## Finding the biaxial strain in the (110) plane that gives Ce2SiSnO8 (I-4m2) the wanted mean nearest-neighbour distance

For Ce2SiSnO8 (I-4m2), I look for the biaxial strain in the (110) plane that brings the mean nearest-neighbour distance to 1.8857 Å, with a tolerance of 0.0007 Å. Each run is a PBE calculation in the unnamed code. For this question, I am limited to -2, -1, 0, +1 and +2 %.

I begin at 0 %, which gives 1.8896 Å.

My result is too high at this point. Since stretching a crystal usually moves its atoms apart, the next setting should be -1 %. It gives 1.8853 Å.

This is within the tolerance, so the search ends here.